### Determination of the biaxial strain in the (100) plane required for a given minimum direct gap of Al3InO6 (Cm)

The question is at which biaxial strain in the (100) plane the minimum direct gap of Al3InO6 (Cm) reaches 3.45 eV, within 0.01 eV. It is answered by calculations with WC in SIESTA. The crystal structures had previously been relaxed with PBEsol. At settings other than -2.25, -1.5, -0.75 and 0 %, no runs could be done.

Starting at −2.25 %, one obtains 3.49 eV. The value from the first run is too high, and that run used the extreme setting. Accordingly, the search continues on the one remaining side with −0.75 %, which gives 3.40 eV. A linear estimate from the last two results places the target near −1.58 %. The run is made at −1.5 %, the closest available setting, and yields 3.45 eV. The deviation from the target is now within the tolerance, and the search is concluded.